We searched for the biaxial strain in the (001) plane that gave LaNbO4 (C2/c) a band gap of 3.649 eV, within 0.030 eV. The calculations used PBEsol in VASP. Runs were possible only at -1.5, 0, +1.5 and +3 %.

The search began at 0 %, which gave 3.596 eV. That was too low. One run did not show which way to go, so we tried -1.5 %. It gave 3.539 eV. Fitting a straight line to the last two points gave about +1.4 %. At +1.5 %, the nearest available setting, the value was 3.727 eV. The search ended without a match. 0 % and +1.5 % sat next to each other, and the target of 3.649 eV lay between their results. Both missed the tolerance. 0 % was closer and gave 3.596 eV. Straight-line interpolation placed the target near +0.6 %.